# Al2O3 (R-3c): locating the biaxial strain in the (0001) plane that yields a chosen in-plane stress

For Al2O3 (R-3c), the biaxial strain in the (0001) plane is sought at which the in-plane stress equals -8.51 GPa to within 2.00 GPa. The in-plane stress is calculated with SevenNet-0 using SevenNet. No settings other than -3, -1.5, +1.5 and +3 % could be computed in this series.

Starting at +3 %, the calculation yielded 14.38 GPa. The present result is too high, and because more stretching needs more tensile stress, the appropriate side of the range is clear. The next run, at -1.5 %, returned -8.42 GPa. The result agrees with the target of -8.51 GPa within the tolerance, so no further runs are needed. The search took two runs.